Single layers: selection by effective hole mass

The search covers 12 single layers, with the goal of an effective hole mass of 0.853 mₑ to within 0.030 mₑ. Candidates are calculated one by one with PBEsol as implemented in GPAW. From earlier calculations, the band gap is known for every candidate. The values are shown below.

| candidate | band gap (eV) |
|---|---|
| Sn4SeS7 | 1.3 |
| Al8Te4Se3S | 1.3 |
| As4SeS5 | 1.8 |
| Ge4TeSe3 | 0.8 |
| YCl3 | 5.0 |
| W3TeSe5 | 1.6 |
| SrIBr | 4.4 |
| TiSn3S8 | 0.4 |
| MnBiSbTe4 | 0.3 |
| Pb8Se5S3 | 1.2 |
| ZrSn3S8 | 0.7 |
| BiAs3Te3Se3 | 0.5 |

For single layers, earlier results show a general trend: where the band gap is larger, the effective hole mass is mostly larger. This trend guides the choice. The first candidate is ZrSn3S8, whose effective hole mass comes out as 0.349 mₑ. This is too low, so the next candidate should have a larger band gap: As4SeS5, with 1.8 eV. It gives 0.521 mₑ. From the last two results, a linear estimate puts the target at a band gap of about 3.9 eV. The best match among the remaining candidates is SrIBr, with 4.4 eV. It gives 0.866 mₑ. This is close enough to the target of 0.853 mₑ, and the search among the crystals ends here.